To find the strain along [010] under uniaxial stress that brings the density of MoPb2O5 (C2/m) to 6.64 g/cm³ (within 0.01 g/cm³), I ran a series of PBE calculations in Quantum ESPRESSO. The only settings I can do runs at are -2, -1, 0 and +1 %.

First I tried 0 %. That gives 6.59 g/cm³.

At this point the value is too low. Since stretching a crystal usually lowers its density, I moved to -2 %, which gave 6.67 g/cm³.

Linearly, the last two runs point to about -1.2 %. I used -1 %, the nearest available setting, which comes out at 6.63 g/cm³.

This is close enough to 6.64 g/cm³, so no further runs were needed.